Biaxial strain in the (100) plane needed to reach a target minimum direct gap in LaYV2O8 (I-4)

For LaYV2O8 (I-4), the question is which biaxial strain in the (100) plane gives a minimum direct gap of 5.129 eV, within 0.006 eV. Calculations with HISS, run in the unnamed code, are used to answer it. The crystal structures were relaxed beforehand with r2SCAN, a different method from the one used for the values here. Keep in mind that runs exist only for -3, -2, -1 and 0 %, so the answer must be one of these settings.

We begin at -2 %, where the calculation gives 5.180 eV. That lies too high. To learn which way the value moves, a second run is made at -3 %. It gives 5.130 eV. This is within the tolerance, so the search ends here.